## Finding the pressure that gives SiC (P6_3mc) a chosen lattice parameter c

We ask at which pressure the lattice parameter c of SiC (P6_3mc) reaches 9.92 Å, within 0.01 Å, and answer with Tersoff calculations in LAMMPS. The answer has to come from a fixed set of settings, because runs are possible only at 0, 4, 8 and 12 GPa.

At 0 GPa, our first run yields 9.98 Å. The last value is too high, and pressure usually shortens the lattice parameters. So we step to 4 GPa, where the calculation returns 9.92 Å. We are now within the tolerance, so no further run is needed. The search takes two runs in total.